Ga2O3 (C2/m): strain along [010] under uniaxial stress required for a given volume per atom

Calculations with PBE in VASP are used to find the strain along [010] under uniaxial stress at which the volume per atom of Ga2O3 (C2/m) equals 11.145 Å³ to within 0.007 Å³. Only 0, +1, +2 and +3 % are available as settings for the runs.

Run 1 at 0 %: 11.004 Å³. The result so far is too low, and stretching a crystal usually gives it more volume. On that basis the search continues with +2 %, which returns 11.101 Å³. By a linear estimate the target lies at about +2.9 %. The nearest setting, +3 %, is run next and gives 11.149 Å³. This is within tolerance of the target, and the search ends.

The following table records each of the runs above in the sequence in which they were made.

| strain (%) | volume per atom (Å³) |
|---|---|
| 0 | 11.004 |
| 2 | 11.101 |
| 3 | 11.149 |